# Finding a crystal with a given effective hole mass among crystals that contain aluminium

The task is to find which of 9 crystals that contain aluminium has an effective hole mass of 0.5 mₑ, within 0.1 mₑ. For this, the effective hole mass of one candidate after another is calculated with PBE+D3, using VASP 6.6.1. A different method, PBEsol, had been used to relax the crystal structures before these calculations were made.

Earlier calculations have provided the band gap of all candidates. They are collected in the following table.

```
candidate   structure  band gap (eV)
AlIn4As3P2      I-4m2           0.46
LaAlO3           Imma           3.83
AlGa5N6          P3m1           2.18
Al2PBr         Pmn2_1           1.35
Al4AsP3          Amm2           1.33
Al3As2P         I-4m2           1.45
Al4GaAs5          I-4           1.47
AlGaInN3         P2_1           1.72
AlInS3            R3c           1.67
```

In earlier results for crystals that contain aluminium, crystals with a larger band gap mostly showed a larger effective hole mass. Candidates are therefore picked with this trend in mind. To begin with, the effective hole mass of Al3As2P is calculated. It is 0.3 mₑ. A larger band gap should bring the value up, so AlGaInN3 is chosen, with 1.72 eV. Its result is 0.5 mₑ. The target, 0.5 mₑ, is met within the tolerance, so the search ends with this crystal after two runs.